## How I found the pressure for a chosen lattice parameter a in Cd3Te2Se (I-4m2)

Here the goal is a lattice parameter a of 4.467 Å for Cd3Te2Se (I-4m2), to within 0.006 Å, by adjusting the pressure. I did the calculations with PBEsol in VASP. My runs are limited to 0, 1.5, 3 and 4.5 GPa, with nothing in between.

At 0 GPa the first calculation gives 4.507 Å. So far the value is too high. We know that pressure usually shortens the lattice parameters, so the next setting I tried was 1.5 GPa. It gave 4.464 Å. That falls inside the tolerance, and the search took two runs in total. Between the runs, an interpolation puts exactly 4.467 Å at about 1.40 GPa.